Finding the biaxial strain in the (110) plane that gives MgO (rock salt) its wanted density

At which biaxial strain in the (110) plane does the density of MgO (rock salt) reach 3.42 g/cm³, within 0.01 g/cm³? Calculations with r2SCAN in VASP answer this. The available runs use 0, +1.2, +2.4 and +3.6 %, and nothing lies in between.

The first run, at 0 %, gives 3.63 g/cm³.
The current result is too high. Since stretching a crystal usually lowers its density, the next run moves to +2.4 %, which gives 3.49 g/cm³.
A linear estimate from the last two runs puts the target near +3.6 %. We run the nearest available setting, +3.6 %, and obtain 3.42 g/cm³.
With this value inside the tolerance, no further run is needed.

The table lists each of these runs in turn, from first to last.

```
strain (%)  density (g/cm³)
0                      3.63
2.4                    3.49
3.6                    3.42
```